### Band gap of HfSeS (P3m1) as a function of strain along [1-100] under uniaxial stress

The task is to find the strain along [1-100] under uniaxial stress at which HfSeS (P3m1) has a band gap of 1.346 eV, within 0.002 eV. The runs use HSE06@PBE in GPAW 26.7.0. The atomic positions and cells were relaxed with PBE+D3(BJ) before this step. Only the following settings are available: -1.5, -0.75, +0.75 and +1.5 %.

A first calculation at -1.5 % yields 1.153 eV. The first run used a setting at one end of the range. Its result was too low. Only settings on one side remain. The next run uses +0.75 % and gives 1.341 eV.

The step was in the right direction. It was too small. At +1.5 % the value is 1.346 eV. The tolerance is met. The search stops here.